Which pressure brings the lattice parameter a of TaAlO4 (P-4m2) to 3.369 Å, within 0.001 Å? Calculations with PBEsol, carried out in VASP 6.6.1, settle this. The available runs are limited to 0, 1.5, 3, 4.5 and 6 GPa.

A first calculation at 3 GPa gives 3.374 Å.

The value so far is too high. It is known that pressure usually shortens the lattice parameters. The next setting is therefore 6 GPa, on the side this points to. It gives 3.363 Å.

The last two runs define a straight line. It meets the target at roughly 4.4 GPa, so the next run is at 4.5 GPa. The value is 3.369 Å.

This value is close enough to the target of 3.369 Å. No further run is needed.